We vary the pressure for Al2BN3 (P3m1). The goal is a density of 3.454 g/cm³, within 0.008 g/cm³. The calculations use PBEsol in VASP. The calculations can be done only at 0, 3, 6, 9 and 12 GPa.

The first run is at 6 GPa. It gives 3.374 g/cm³. Our value is too low. It is known that pressure raises the density. This points to 12 GPa as the next setting. With 12 GPa, the value is 3.451 g/cm³. The value lies within the tolerance. We stop after two runs.